The aim is to find the biaxial strain in its plane at which ZnWO4 (single layer) has a band gap of 3.518 eV (tolerance 0.009 eV). Calculations were run with PBEsol in GPAW. The available settings are limited to -1, 0, +1 and +2 %.

The search begins at 0 %, which yields 3.458 eV. Being too low, the first result leaves the direction open. A second run at +2 % returns 3.340 eV. On a straight-line estimate the target falls at about -1.0 %, so the next run is at the nearest setting, -1 %. It gives 3.519 eV. That lies close enough to 3.518 eV, and the search stops after three runs.

The table below lists every run described above, in the order in which they were carried out.

| strain (%) | band gap (eV) |
|---|---|
| 0 | 3.458 |
| 2 | 3.340 |
| -1 | 3.519 |